We look for the share of Br replaced by I that gives CsKAgBiBr6 (F-43m) a mean nearest-neighbour distance of 3.12 Å, within 0.01 Å. Each run is a PBEsol calculation in VASP 6.6.1. Runs were possible at a fixed set of settings only. These were 0, 33.3, 66.7, 83.3 and 100 %.

The first run is at 100 %. It gives 3.19 Å. With 83.3 %, the value is 3.12 Å. This setting comes next because the first run, at one end of the range, gave a value that was too high. Only one side was left to try. The target is reached, and the search ends after two runs.